Target: a mean nearest-neighbour distance of 2.5675 Å for Ni3Sn4 (C2/m), within 0.0006 Å. Variable: strain along [010] under uniaxial stress. Method: PET-MAD-S 1.6 in UPET 0.3.1. For this search, runs are limited to -1, -0.5, 0, +0.5 and +1 %.

The search starts at 0 %, which gives 2.5710 Å. -1 % is chosen next because the value so far is too high and stretching a crystal usually moves its atoms apart. It gives 2.5648 Å. The last two runs define a straight line that meets the target at about -0.56 %. At -0.5 %, the nearest setting available, the result is 2.5678 Å. This meets the target of 2.5675 Å within the tolerance, and the search is complete after three runs.